InAs (wurtzite): setting the lattice parameter a by means of the pressure

A search was made for the pressure at which the lattice parameter a of InAs (wurtzite) equals 4.34 Å to within 0.01 Å, using PBE as implemented in VASP. Only the settings 0, 1, 2 and 3 GPa can be examined, as the runs are restricted to these values.

The value obtained at 0 GPa, the starting point, is 4.37 Å.

It is known that pressure usually shortens the lattice parameters. As the result so far was too high, the search continued with 1 GPa, yielding 4.34 Å. That result falls within the tolerance, which brought the search to an end.